Runs with PBEsol in VASP search for the biaxial strain in the (0001) plane that brings the density of WN (WC type) to 16.44 g/cm³, within 0.03 g/cm³. At -1.6, -0.8, 0, +0.8 and +1.6 % a run is possible, and at no other setting.

At 0 %, the first result is 16.27 g/cm³. Because stretching a crystal usually lowers its density, a value that is too low calls for a move toward −1.6 %. There the result is 16.61 g/cm³. The last two results, joined by a straight line, point to about −0.80 %. At −0.8 %, the closest setting, the value is 16.44 g/cm³. Here the search ends, since the result is within the tolerance.